**Finding the biaxial strain in the (001) plane that gives SnO2 (rutile) a set volume per atom**

The task: find the biaxial strain in the (001) plane that gives SnO2 (rutile) a volume per atom of 11.86 Å³, within 0.03 Å³. We calculate with rigid-ion Morse in LAMMPS. We restrict the search to the settings we can compute, which are -1.6, -0.8, 0, +0.8 and +1.6 %.

We begin with 0 %. This gives 11.97 Å³. Our current result is too high. Because stretching a crystal usually gives it more volume, we choose -1.6 % next. That run gives 11.71 Å³. The linear estimate from the last two runs is about -0.68 %. The nearest setting we can use is -0.8 %. The result is 11.84 Å³. This lies within the tolerance of the target, so the search ends.